Using PBE+D3 in VASP 6.6.1, we calculate the band gap of 13 crystals of three elements one by one until a value of 0.186 eV, within 0.040 eV, turns up. These calculations start from structures that had already been relaxed with PBE+D3(BJ).

The mean atomic masses of all candidates are available beforehand and listed here:

```
candidate  structure  mean atomic mass (u)
MgSbSe3          R-3                 76.60
Zn3Sn5O8        P4mm                 57.36
InSb3Te6         R3m                124.57
GaInS2        P6_3mc                 62.17
InSb3Se6         R3m                 95.39
Ga2TeSe          R3m                 86.50
Sb2Te2Se         R3m                115.54
AlB5P6         P-62m                 22.24
SiGe5P6           Cm                 48.09
In3Se2S           Cm                 89.08
MgCdCl4         C2/m                 46.42
InSb3S6          R3m                 67.25
TlHg3O2         Pmma                139.69
```

We choose candidates with one rule in mind: in earlier results for crystals of three elements, those with a higher mean atomic mass mostly had a smaller band gap.

We start with AlB5P6. Its band gap comes out as 0.378 eV. That result is too high, so a crystal with a higher mean atomic mass comes next: SiGe5P6, whose mean atomic mass is 48.09 u. It gives 0.282 eV. A straight line through the last two results puts the target at a mean atomic mass of about 73.94 u. Of the remaining candidates, MgSbSe3 comes closest, with 76.60 u, and gives 0.864 eV. MgSbSe3 does not follow the rule of thumb: its result lies further from the target. Other things besides the mean atomic mass matter, and the search continues. We are above the target, so we go to InSb3Se6, whose mean atomic mass is higher at 95.39 u. This gives 0.197 eV. The result is close enough to 0.186 eV, so we have found the crystal we were after.